**Locating the biaxial strain in the (001) plane at which AlF3 (ReO3 type) attains a target mean nearest-neighbour distance**

At which biaxial strain in the (001) plane does the mean nearest-neighbour distance of AlF3 (ReO3 type) come to 1.811 Å, within 0.002 Å? This question is addressed by WC calculations performed with SIESTA. Runs are available exclusively at -2, -1, 0, +1 and +2 %, and no intermediate settings were examined.

Starting at +2 %, we obtain 1.827 Å.

The result to date is too high. It is established that stretching a crystal usually moves its atoms apart, so the search continues with 0 %, for which a value of 1.812 Å is obtained. The result agrees with 1.811 Å to within the tolerance, so the search ends here, after two runs in total.